This section shows how the share of Te replaced by Se needed for a lattice parameter a of 6.49 Å in AgInTe2 (I-42d) can be found by calculation. We accept a deviation of 0.02 Å and use PET-MAD-S 1.6+D3(BJ) in UPET 0.3.1. The calculations can be carried out only at the following settings: 0, 25, 75 and 100 %.

Our starting point is 75 %, which gives 6.21 Å.

Because the value is too low and one run gives no sense of direction, we make a second run, at 0 %. This gives 6.49 Å.

This is within the tolerance of the target, so the search ends here after two runs.